### Setting the biaxial strain in the (100) plane to get the target band gap for Ta3VO10 (Pm)

I wanted to find the biaxial strain in the (100) plane at which Ta3VO10 (Pm) has a band gap of 1.943 eV (tolerance 0.010 eV), so I ran the unnamed code with r2SCAN at several settings. I can't choose the setting freely. The runs can be done at -1.5, -0.75, 0, +0.75 and +1.5 % and at no other values.

At 0 %, the first result was 1.813 eV. The value was below the target. Since a single run doesn't show the direction, I made a second one at +0.75 %, which gave 1.730 eV. From a linear estimate based on the last two results, the target should lie near -1.17 %. I ran the closest available setting, -1.5 %, and got 1.963 eV. Since the runs at -1.5 % and 0 % bracket the target, I went to -0.75 % in between and got 1.906 eV. I could not find a setting within the tolerance. The target, 1.943 eV, lies between what I got for -1.5 % and for -0.75 %, which are next to each other in the list. -1.5 % is closer, with 1.963 eV, and linear interpolation suggests the target would be reached near -1.24 %.